We search 10 crystals that contain cerium for one with an elastic constant C11 of 32 GPa, within 6 GPa, and calculate the elastic constant C11 with PET-OMat-S in UPET 0.3.1 for one candidate at a time. The following table collects the mean nearest-neighbour distance of the candidates from earlier calculations.

| candidate | mean nearest-neighbour distance (Å) |
|---|---|
| Ce2AlFeO6 (P4/mmm) | 2.06 |
| CeMg (CsCl type) | 3.31 |
| Ba2CeWS6 (P4/mmm) | 2.68 |
| CeDyFe2Si2 (P4mm) | 2.51 |
| LiCe2ZnIn2 (P-6m2) | 2.89 |
| LaCeH6 (R-3m) | 2.36 |
| CeCo3Ag2 (P6/mmm) | 2.67 |
| CeS (rock salt) | 2.85 |
| CeFeRuP2 (I-4m2) | 2.46 |
| Ce2AlCo2As (P4mm) | 2.62 |

Among crystals that contain cerium, a larger mean nearest-neighbour distance mostly goes with a lower elastic constant C11, according to earlier results. The search uses this to pick candidates.

The first candidate is CeCo3Ag2, and its elastic constant C11 comes out at 180 GPa. To bring the value down, we take CeMg, a crystal with a larger mean nearest-neighbour distance of 3.31 Å. The result is 35 GPa. This is the crystal in question, and the search ends after two runs.